The task is to find, among 10 gallium-doped crystals that contain oxygen, a crystal with a change in volume per atom of 1.127 %, within 0.200 %. Each candidate is calculated in turn with r2SCAN+D3(BJ)-ATM in the unnamed code. The table below lists the distance to the site's neighbours for every candidate, taken from earlier calculations.

```
candidate  crystal structure                      defect  mean distance to neighbours (Å)
ZnGeO3                   R3c  Ga-doped, cell of 40 atoms                            1.938
Al3InO6                   R3  Ga-doped, cell of 40 atoms                            1.990
SrTiO3      cubic perovskite  Ga-doped, cell of 40 atoms                            1.972
YAlO3                   Pnma  Ga-doped, cell of 40 atoms                            1.961
Ba2In2O5                Ima2  Ga-doped, cell of 36 atoms                            2.130
In2Si2O7               Fd-3m  Ga-doped, cell of 44 atoms                            1.956
CdSnO3                  Pnma  Ga-doped, cell of 40 atoms                            2.007
NbInO4                  P2/c  Ga-doped, cell of 24 atoms                            2.032
InAgO2                  R-3m  Ga-doped, cell of 28 atoms                            2.015
ZnAg2SiO4                 Pc  Ga-doped, cell of 32 atoms                            1.839
```

For gallium-doped crystals that contain oxygen, earlier results suggest a simple guide: a larger distance to the site's neighbours usually comes with a smaller change in volume per atom. We start with Ga-doped In2Si2O7, whose change in volume per atom comes out as 2.063 %. With the result above the target, the next choice is Ga-doped Al3InO6, which has a larger distance to the site's neighbours of 1.990 Å. Its result is 0.636 %. From a straight line through the last two points, the target should sit at a distance to the site's neighbours of about 1.978 Å. Ga-doped SrTiO3, at 1.972 Å, is the closest one left and gives 0.006 %. The rule of thumb does not hold for Ga-doped SrTiO3, whose result moved away from the target. Other factors besides the distance to the site's neighbours matter, so we carry on. With the result below the target, the next choice is Ga-doped YAlO3, which has a smaller distance to the site's neighbours of 1.961 Å. Its result is 1.056 %. This crystal is the one we were looking for, and the search stops here.